Among 11 point defects in crystals that contain oxygen, one with a change in volume per atom of 1.725 %, within 0.300 %, is wanted. Calculations with PBEsol in the unnamed plane-wave code treat one candidate at a time.

Earlier calculations give the distance to the site's neighbours of every candidate. These values are collected in the following table.

| candidate | crystal structure | defect | mean distance to neighbours (Å) |
|---|---|---|---|
| Li4Co3OF8 | Cm | Fe-doped, cell of 48 atoms | 2.05 |
| GaInO3 | P6_3/mmc | As-doped, cell of 30 atoms | 2.47 |
| Sr3Ti2O7 | I4/mmm | P-doped, cell of 48 atoms | 2.33 |
| Bi2SiO5 | Cmc2_1 | Ti-doped, cell of 32 atoms | 2.11 |
| LaAsO4 | I4_1/a | P-doped, cell of 60 atoms | 1.56 |
| LaVO4 | I4_1/amd | Nb-doped, cell of 36 atoms | 1.84 |
| Sr2ZnCu2S2O2 | I4/mmm | 25% Cl | 2.91 |
| LaAlO3 | Imma | Zn-doped, cell of 40 atoms | 2.00 |
| Ca2Ga2O5 | Ima2 | P-doped, cell of 36 atoms | 2.32 |
| In2Si2O7 | C2/m | Ge-doped, cell of 44 atoms | 1.96 |
| BiVO4 | I4_1/a | 6.25% S | 2.32 |

For point defects in crystals that contain oxygen, previous results link the two properties. A larger distance to the site's neighbours usually comes with a larger change in volume per atom. This guides the choice. We begin with BiVO4 with 6.25% S, which gives 6.168 %. The value lies above the target. A smaller distance to the site's neighbours is called for, and Nb-doped LaVO4, at 1.84 Å, gives 1.463 %. With this result the target is met within the tolerance. This crystal is the answer, and the search took two runs.